Exercise: at which strain along [0001] under uniaxial stress does the uniaxial stress of TaNbN (P3m1) reach 2.25 GPa, within 0.30 GPa? We answer this with PET-OMAD-S calculations in UPET. Consider only -1, -0.5, +0.5 and +1 %, since runs at any other setting are not possible here.

Start with +0.5 %. The result is 1.04 GPa. With the value too low, the next setting is chosen on the side indicated by the fact that more stretching needs more tensile stress. This is +1 %, and the result is 2.25 GPa. Since this agrees with the target 2.25 GPa within the tolerance, the search stops here.